The target is an electron affinity of 3.16 eV for ScN (rock salt), with a tolerance of 0.03 eV. The setting varied is the thickness of a film with (001) faces. Each run uses PBE in SIESTA 5.4.2. Calculations are available only at 4.5, 6.8, 9 and 11.3 Å.

At 11.3 Å, the first run gives 3.25 eV.

The first run used an extreme setting. Its value was too high. Only settings on one side remain. The next run uses 6.8 Å. It gives 3.06 eV.

The runs at 6.8 Å and 11.3 Å lie on either side of the target. A run at 9 Å follows. Its result is 3.18 eV.

The target of 3.16 eV is reached within the tolerance. The search ends after three runs.